One of 11 crystals that contain hafnium is to be found whose elastic constant C44 is 46.72 GPa, to within 5.00 GPa. PET-OMat-S calculations in UPET treat one candidate at a time. From earlier calculations, the candidates have the following formation energies:

```
candidate    structure  formation energy (eV/atom)
Li3Hf2Ir3B         R3m                       -0.46
HfTaRu4Si4      P4/mmm                       -0.53
HfTa2C3         I4/mmm                       -0.78
SrHfZn6Ge3         P-6                       -0.22
ZrHf4N5         I4/mmm                       -1.81
Sc2HfN3          P-3m1                       -1.98
Hf3SiN4          Pm-3m                       -1.21
ZrHf4Ta5Si6         P3                       -0.61
BaHfBiSb           R3m                       -0.58
Hf2CoNi3Si4      P-4m2                       -0.75
Hf3Fe6Sn2C       P-3m1                        0.16
```

In earlier results for crystals that contain hafnium, formation energies and elastic constants C44 mostly move in opposite directions. A higher formation energy thus suggests a lower elastic constant C44.

First candidate: Hf3Fe6Sn2C, with 12.59 GPa. Too low, so next a crystal with a lower formation energy: SrHfZn6Ge3, at -0.22 eV/atom. It gives 34.84 GPa. A straight line through the last two results puts the target at a formation energy of about -0.42 eV/atom. Of those left, Li3Hf2Ir3B (-0.46 eV/atom) is nearest and gives 45.56 GPa. This is the crystal sought, and the search stops here after three runs.